**Matching a wanted mean nearest-neighbour distance within crystals of space group Pnma that contain oxygen**

We want a crystal with a mean nearest-neighbour distance of 2.085 Å, give or take 0.020 Å, from a set of 9 crystals of space group Pnma that contain oxygen. Each candidate gets its own PET-OMat-S calculation in UPET.

Already known for all candidates is the mean atomic mass, listed below.

| candidate | mean atomic mass (u) |
|---|---|
| MgSnO3 | 38.20 |
| SrCO3 | 29.53 |
| AlPO4 | 20.33 |
| GaPO4 | 27.45 |
| ScAlO3 | 23.99 |
| InPO4 | 34.96 |
| HfO2 | 70.16 |
| NaSbO3 | 38.55 |
| YVO3 | 37.57 |

Earlier results for crystals of space group Pnma that contain oxygen show that those with a higher mean atomic mass mostly have a larger mean nearest-neighbour distance. We use this to choose the next candidate.

For InPO4, the first candidate, the calculation gives 1.638 Å. Since the result is too low, we turn to HfO2, which has a higher mean atomic mass (70.16 u). It gives 2.141 Å. Since the result is too high, we turn to MgSnO3, which has a lower mean atomic mass (38.20 u). It gives 2.059 Å. That is too low, so next is a crystal with a higher mean atomic mass. This is NaSbO3, at 38.55 u, and it gives 2.071 Å. Found it after four runs. The search ends.